A search among crystals of three elements for a prescribed Young's modulus

Calculations with SevenNet-l3i5 in SevenNet are used to identify which of 10 crystals of three elements has a Young's modulus of 191.90 GPa, within 6.00 GPa. The candidates are treated one at a time.

The following table lists the volume per atom of the candidates, taken from earlier calculations.

```
candidate  structure  volume per atom (Å³)
CaZn3O4         P3m1                  13.7
AlGaBi2         P3m1                  33.5
AlCo6Mo        P-6m2                  11.4
Mg4AsI5        P-62m                  35.9
Sc3CuO         Pm-3m                  16.2
Zr6BiSb        P-6m2                  22.8
HfTaSi          Ima2                  17.4
ScAlO3           R3c                  10.0
La3GaO         Pm-3m                  25.7
MgCd3O4        Pm-3m                  12.9
```

For crystals of three elements, earlier results indicate that the Young's modulus is mostly lower where the volume per atom is larger. The choice of the next candidate follows this. For Zr6BiSb, the first candidate, the calculated Young's modulus is 49.08 GPa. Since the value is too low, a candidate with a smaller volume per atom follows, namely ScAlO3 with 10.0 Å³. The calculation gives 245.43 GPa. A straight line through the last two results puts the target at a volume per atom of about 13.5 Å³. Of those left, CaZn3O4 comes nearest (13.7 Å³), and it gives 65.55 GPa. A straight line through the last two results puts the target at a volume per atom of about 11.1 Å³. AlCo6Mo comes nearest among those left, at 11.4 Å³. It gives 175.62 GPa. After four runs, no crystal satisfying the criterion has been found. The results obtained and the rule that directed the search indicate a volume per atom in the range from 10.0 Å³ to 11.4 Å³ for the wanted crystal. No candidate that has not yet been tried lies in this range. The nearest value recorded is 175.62 GPa, for AlCo6Mo.